## Screening crystals that contain titanium for a target formation energy

Aim: a crystal among 12 crystals that contain titanium with a formation energy of −0.598 eV/atom, within 0.040 eV/atom. Method: PET-OMAD-S in UPET, one candidate at a time.

Known values of the volume per atom, from earlier calculations, for each candidate:

```
candidate	structure	volume per atom (Å³)
TiNbN	Pmn2_1	12.6
TiNbAl2	Heusler	16.1
TiTaMo2	Imm2	15.9
TiPdGe	P4/nmm	15.4
TiMoGe2	P-6m2	15.7
TiW3C2N2	P3m1	10.1
HfTi3Si4	Pmm2	15.1
Ti2SiGe3	C2	15.1
TiPtSi	Pnma	14.5
TiW2Si3	Cm	14.3
Ti3Nb	Cu3Au type	16.9
Zr3TiH8	I4/mmm	8.5
```

Guide for the search: among crystals that contain titanium, earlier results show that a larger volume per atom mostly comes with a higher formation energy.

1. The first candidate is TiPtSi, which gives −1.073 eV/atom.
2. Too low. The next candidate has a larger volume per atom: TiNbAl2 (16.1 Å³). The result is −0.172 eV/atom.
3. From a straight line through the previous two points, I expect the target at a volume per atom of roughly 15.3 Å³. I calculate TiPdGe (15.4 Å³), the nearest one left, and obtain −0.508 eV/atom.
4. The last value is too high. I continue with HfTi3Si4, whose volume per atom of 15.1 Å³ is smaller, and get −0.580 eV/atom.

This is the crystal sought. The search is complete.